Among 10 crystals that contain molybdenum, a crystal with a formation energy of −0.3255 eV/atom (tolerance 0.0300 eV/atom) is sought. Each candidate is calculated separately with PBE+D3(BJ) in GPAW.

Each candidate is listed with its mean atomic mass, which does not need to be calculated.

```
candidate          mean atomic mass (u)
ReMoSe3S (P3m1)                    91.9
NbMoS4 (P-3m1)                     52.8
ReW2MoSe8 (P3m1)                  106.8
TiWMo2Se8 (P-6m2)                  87.9
MoTeSe (Pnma)                     100.8
Mo2Te3Se (Pm)                     108.9
W2Mo2TeSe4S3 (Pm)                  91.6
HfMoSe4 (P-3m1)                    98.4
Ta2WMoS8 (Cm)                      74.8
Nb3MoS8 (R3m)                      52.6
```

Among crystals that contain molybdenum, a higher mean atomic mass has mostly gone with a higher formation energy in earlier results. The next candidate is chosen on this basis. Candidate 1: Ta2WMoS8. Calculated formation energy: −1.0786 eV/atom. The value is too low. Mo2Te3Se, with its higher mean atomic mass of 108.9 u, is calculated next and yields −0.3305 eV/atom. The search is complete: the crystal sought has been identified after two runs.